Si (diamond): finding the share of Si replaced by Sn that gives the wanted bulk modulus

At which share of Si replaced by Sn does the bulk modulus of Si (diamond) come to 51.87 GPa, within 2.00 GPa? We run SevenNet-l3i5 calculations in SevenNet 0.13.0 to find out. At present the workflow accepts just the settings 0, 37.5, 62.5, 75 and 100 %.

Our first run uses 62.5 % and returns 47.02 GPa. Too low so far. To learn which way to go, we add a run at 37.5 %, which gives 52.71 GPa. The value is close enough to 51.87 GPa, so no further runs follow. If we interpolate between the runs, exactly 51.87 GPa falls at about 41.2 %.